## Volume per atom of LuGa5Co (P4/mmm) as a function of strain along [110] under uniaxial stress

The workflow varies the strain along [110] under uniaxial stress for LuGa5Co (P4/mmm). It stops when the calculated volume per atom is within 0.010 Å³ of 16.125 Å³. All runs use PBEsol in GPAW 26.7.0. Calculations are restricted to the settings -1.6, -0.8, 0, +0.8 and +1.6 %.

The first run is at 0 %. It gives 16.221 Å³.

The value so far is too high. Since stretching a crystal usually gives it more volume, the next setting is taken from the side this points to. That setting is -1.6 %. It gives 16.103 Å³.

Since the target lies between the values at -1.6 % and 0 %, the search narrows to that range. The next setting is -0.8 %. It gives 16.162 Å³.

The results for the neighbouring settings -1.6 % and -0.8 % enclose the target of 16.125 Å³. Both lie outside the tolerance. The workflow reports -1.6 % as the closest, with 16.103 Å³. A straight line through the two results crosses the target at about -1.30 %.